### Si2C (C2/m): finding the share of Si replaced by As that gives the wanted lattice parameter c

Here we look for a share of Si replaced by As that brings the lattice parameter c of Si2C (C2/m) to 4.84 Å. The tolerance is 0.01 Å. The runs use PET-MAD-S 1.6 in UPET. The calculations can be done at 0, 4.17, 6.25 and 12.5 %. No other settings are available.

The first run, at 6.25 %, gives 4.86 Å. That is too high. One run does not tell us which way to go, so we try a second setting, 0 %. It gives 4.89 Å. Draw a straight line through the last two results. It hits the target near 10.4 %. We run at 12.5 %, the closest setting we have, and get 4.84 Å. That falls within the tolerance. We are done after three runs.

The table below lists all of these runs, in the order they were made.

| share replaced (%) | c (Å) |
|---|---|
| 6.25 | 4.86 |
| 0 | 4.89 |
| 12.5 | 4.84 |